We ask which of 15 crystals of 5 elements has a formation energy of −2.2685 eV/atom, within 0.1000 eV/atom. The formation energy is calculated with PBEsol in VASP 6.6.1, one candidate at a time. The mean nearest-neighbour distance of every candidate is already known from earlier calculations and is collected below.

| candidate | structure | mean nearest-neighbour distance (Å) |
|---|---|---|
| Cs2K3NaTeO2 | P-4m2 | 2.700 |
| Li3AlGaInO6 | Cm | 1.997 |
| BaLaAgTeO6 | F-43m | 2.164 |
| AlGa3In2AsP5 | Cm | 2.398 |
| Sc2AlGaS5O | Cm | 2.244 |
| NaLiAl2Si4O12 | C2 | 1.703 |
| KBa2Na3Sn2O8 | P1 | 2.231 |
| LaTiAlPbO6 | P4_2/mmc | 2.074 |
| Ba2Ca2BiSbS | I4mm | 2.987 |
| BaSrHfTiO6 | Pmm2 | 2.112 |
| Al2Ga2SbAsP2 | C2 | 2.412 |
| Y2Sc2AlInN6 | Cm | 2.231 |
| Li5MoAsPN | Pmmm | 2.169 |
| CuPb2H4Cl2O4 | P4mm | 1.503 |
| Ba4TiNbSn2O12 | I4/mmm | 2.186 |

Among crystals of 5 elements, a larger mean nearest-neighbour distance has mostly gone together with a higher formation energy in earlier results, and the search makes use of this.

The search starts with Al2Ga2SbAsP2, whose formation energy is found to be −0.3351 eV/atom.

Being above the target, this result leads us to NaLiAl2Si4O12, which has a smaller mean nearest-neighbour distance of 1.703 Å. The calculation returns −2.8674 eV/atom.

Fitting a straight line to the last two results places the target at a mean nearest-neighbour distance of about 1.871 Å. Among those left, Li3AlGaInO6 with 1.997 Å comes closest, and the calculation returns −2.2042 eV/atom.

The search thus ends with this crystal, which matches the target of −2.2685 eV/atom within the tolerance. In total it took three runs.